This entry searches 8 point defects in crystals that contain nitrogen for one with a defect formation energy of −1.9 eV, within 0.3 eV. Candidates are calculated one by one with r2SCAN in VASP. Known outward shift of the neighbours, taken from earlier calculations, per candidate:

\begin{tabular}{lrrr}
\hline
candidate & crystal structure & defect & mean outward shift of neighbours (Å) \\
\hline
Zr2Ti3N5 & C2/m & N vacancy (next to 2 Ti and 4 Zr), cell of 29 atoms & 0.04 \\
Sc7AlN8 & P2/m & N vacancy (site 1 of 4), cell of 31 atoms & 0.06 \\
HfTiCN & R3m & N-on-C antisite, cell of 28 atoms & 0.02 \\
YSc4GaN6 & P2/m & N vacancy (site 4 of 4), cell of 23 atoms & 0.07 \\
Hf2TiCN2 & P3m1 & Ti vacancy, cell of 23 atoms & 0.09 \\
ScInN2 & P2/m & Sc-on-In antisite (site 2 of 2), cell of 24 atoms & -0.04 \\
Hf2Nb2PC2N & I4/mmm & N-on-P antisite, cell of 32 atoms & -0.14 \\
B2PN & R3m & B-on-P antisite, cell of 28 atoms & -0.14 \\
\hline
\end{tabular}

In earlier data on point defects in crystals that contain nitrogen, candidates whose outward shift of the neighbours is larger mostly also have a defect formation energy that is higher. The next pick relies on this. Run 1 is the Sc-on-In antisite in ScInN2. Its defect formation energy comes out as −4.5 eV. Below the target. A larger outward shift of the neighbours is needed, so the N-on-C antisite in HfTiCN comes next, with 0.02 Å. Its result is −1.8 eV. This is the crystal searched for. The search ends.